I look for the pressure at which the change in volume per atom of Al2Cd4AgIr (R3m) comes to −11.59 %, within 0.80 %, using PBE in SIESTA 5.4.2. I could only run the calculations at 5, 10, 15 and 20 GPa.

At 20 GPa, the first result is −22.46 %.

The first run uses the setting at one end of the range and gives a value that is too low. Only settings on one side remain, so 10 GPa comes next. It gives −11.56 %.

This falls within the tolerance, so I ended the search.